## Finding the biaxial strain in the (100) plane that gives GaAlN2 (Cm) a set density

At which biaxial strain in the (100) plane does the density of GaAlN2 (Cm) come to 4.637 g/cm³, within 0.008 g/cm³? We find out with PBEsol in VASP 6.6.1. Only a fixed set of settings is available: -0.75, 0, +0.75 and +1.5 %.

We start at 0 %. The result is 4.745 g/cm³. Our current result is too high. Because stretching a crystal usually lowers its density, we choose +1.5 % next. That run gives 4.642 g/cm³. This meets the target of 4.637 g/cm³. The search ends.